To find a crystal with a mean nearest-neighbour distance of 2.21 Å within 0.02 Å among 11 crystals of space group Amm2, candidates are calculated one after another with LAK in VASP.

Each candidate comes with a known mean atomic mass, listed here.

```
candidate,mean atomic mass (u)
KScZr2O6,36.2
Ni3Cu3Sn2,75.5
KYSn2O6,46.1
SrZrO3,45.4
ScTaPb2O6,73.6
Ta4NbN5,88.7
KScTi2O6,27.6
AlGa3As2P2,56.0
Si3Ge4Pb,72.7
ScPb2BiO6,76.4
AlGa3Bi2P2,89.5
```

For crystals of space group Amm2, earlier results link a higher mean atomic mass with a larger mean nearest-neighbour distance in most cases, which indicates where to look next. Calculation starts with KScZr2O6, whose mean nearest-neighbour distance comes out at 2.10 Å. The next candidate, KYSn2O6, has a higher mean atomic mass of 46.1 u, chosen because the last result was too low. Its result is 2.14 Å. A linear estimate from the last two results places the target near a mean atomic mass of 63.4 u. The closest remaining candidate is AlGa3As2P2 (56.0 u), which yields 2.42 Å. The results so far, read with the rule that directed the search, narrow the mean atomic mass of the wanted crystal to the range from 46.1 u to 56.0 u. No candidate not yet computed falls within it, so the search ends here after three runs. The best approach to the target of 2.21 Å was 2.14 Å, obtained for KYSn2O6.